This section follows a search for the biaxial strain in the (100) plane that brings the density of Bi4Te3S3 (Cm) to 7.323 g/cm³, with a tolerance of 0.006 g/cm³, based on PET-OMat-S+D3(BJ) runs in UPET. Runs are available at 0, +0.8, +1.6 and +2.4 % and at no other settings, which means the setting in question can only be one of these.

The initial run is made at 0 % and gives 7.436 g/cm³.
It is known that stretching a crystal usually lowers its density. With the current value too high, this pointed the search toward +0.8 %, and the run there gave 7.397 g/cm³.
From a straight line through the last two runs, the target should be reached at about +2.32 %. The next run is therefore made at +2.4 %, the nearest setting available, and gives 7.323 g/cm³.
That is close enough to 7.323 g/cm³ to fall within the tolerance, and no further runs were needed.